# Finding the share of Ga replaced by Al that gives GaInN2 (Pm) a set density

Using PBE in VASP, we searched for the share of Ga replaced by Al giving a density of 6.16 g/cm³ for GaInN2 (Pm), to within 0.05 g/cm³. Only the settings 0, 25, 50, 75 and 100 % were accessible to the calculations.

The search began at 100 %, with a result of 5.34 g/cm³.

With the first run at one end of the range and its value too low, the remaining settings all lay on one side. We ran 50 % next and obtained 5.87 g/cm³.

A linear estimate from the last two runs put the target near 23 %, so we ran at 25 %, the closest setting available. It gave 6.13 g/cm³.

This met the target: at 25 %, the result was 6.13 g/cm³, reached in three runs.